We want to find which of 14 crystals that contain tungsten has a formation energy of −0.5380 eV/atom, within 0.0600 eV/atom. We calculate the formation energy for one candidate at a time with PBE in CP2K.

Before the search, we collect the known mean atomic mass of every candidate in a table.

| candidate | mean atomic mass (u) |
|---|---|
| TaNb3W4Mo4 (Cm) | 131.57 |
| Ti2W3 (C2/m) | 129.45 |
| TaWC2 (Imm2) | 97.20 |
| W3MoSi8 (C2/m) | 72.68 |
| ReW7 (P-4m2) | 184.14 |
| Sr2WMoO8 (I-4) | 48.59 |
| TiWSi2 (R-3m) | 71.97 |
| AlWCO (P3m1) | 59.71 |
| Ni2Pt2WMo3 (Pmm2) | 122.40 |
| Cr2WMoN2 (P4mm) | 68.63 |
| TaW2N3 (P-62c) | 98.44 |
| TiW2SnS8 (C2/m) | 65.89 |
| WMoSe6 (P4mm) | 94.20 |
| WSbO5 (Pnma) | 55.09 |

For crystals that contain tungsten, earlier results link a higher mean atomic mass to a higher formation energy in most cases, and this guides the choice.

The first candidate is WSbO5, and its formation energy is −1.4786 eV/atom. Since the last value is too low, the next candidate is TaW2N3, with a higher mean atomic mass of 98.44 u. We obtain −0.5597 eV/atom. That is close enough to −0.5380 eV/atom, and the search ends with this crystal.